### Finding the share of S replaced by Te that gives GaCuS2 (I-42d) a chosen density

My aim was to find the share of S replaced by Te for which the density of GaCuS2 (I-42d) comes to 5.617 g/cm³ with an accuracy of 0.060 g/cm³. I did this with PBEsol in the unnamed plane-wave code. Only 0, 25, 50, 75 and 100 % could be used as settings in my runs.

At 25 %, where I began, the value came out as 5.048 g/cm³.

The first result was too low. To see which direction would bring it up, I also calculated at 0 % and got 4.486 g/cm³.

I drew a straight line through my last two results, which crosses the target near 50 %. The nearest setting available was 50 %, giving 5.491 g/cm³.

I had moved in the right direction but was still short of the target, so my next run was at 75 %, further along. The result was 5.801 g/cm³.

My search ended without a suitable setting. The target of 5.617 g/cm³ falls between the results of 50 % and 75 %, and since these are neighbours, there is nothing in between to try. The closest result is 5.491 g/cm³, for 50 %. Interpolating linearly, I would expect the target at about 60 %.